Among 11 crystals that contain oxygen, a crystal with a density of 3.7 g/cm³, within 0.1 g/cm³, is sought. Candidates are calculated one after the other with LDA in SIESTA.

Each candidate is listed below with its mean atomic mass, which was known beforehand.

```
candidate  structure  mean atomic mass (u)
TaVW2O11         R3m                 51.70
Sr3PbO         Pm-3m                 97.21
BaSrMoO4        I4mm                 54.99
Zr3O            R-3c                 72.42
NbInO4          Cmmm                 45.29
YGa2InO6          R3                 43.92
LiNb2AgO6         R3                 39.66
Al2SiO5         Cmcm                 20.26
WMoO4           Cmmm                 57.30
CaSO4           Cmcm                 22.69
Sc2O3          P-3m1                 27.58
```

Earlier results for crystals that contain oxygen show that those with a higher mean atomic mass mostly have a higher density. This trend is used to guide the choice of candidates. A first calculation was made for WMoO4, giving 8.9 g/cm³. Since the result was too high, Al2SiO5 was chosen next for its lower mean atomic mass of 20.26 u. A value of 3.7 g/cm³ was obtained. The target of 3.7 g/cm³ is met by this crystal, so the search is ended here.